This search looks for the share of Al replaced by Ga that gives Al4InN5 (R-3m) a lattice parameter b of 3.008 Å, with a tolerance of 0.005 Å. All runs use PBEsol in VASP. The available settings are limited to 0, 37.5, 62.5, 75 and 100 %.

A first calculation at 100 % yields 3.048 Å.

With the extreme setting, the first result was too high. The search therefore continued on the one remaining side with 62.5 %, which gave 3.010 Å.

This is within the tolerance. The search ends after two runs.